### Finding the biaxial strain in the (001) plane that gives SrO (rock salt) a chosen isotopically pure lattice thermal conductivity at 300 K

We want the isotopically pure lattice thermal conductivity at 300 K of SrO (rock salt) to come to 6.6 W/(m K), within 0.2 W/(m K), and ask which biaxial strain in the (001) plane achieves this. The answer comes from PET-OMAD-S calculations in UPET 0.3.1. Only the settings 0, +0.75, +1.5 and +2.25 % are open to calculation, and no values in between can be tried.

The first run, at 0 %, gives 10.0 W/(m K).

An extreme setting was used first, and it produced a value above what we want. The search can only go one way from there. The next run, with +1.5 %, gives 6.7 W/(m K). This meets the tolerance, and no further runs are needed.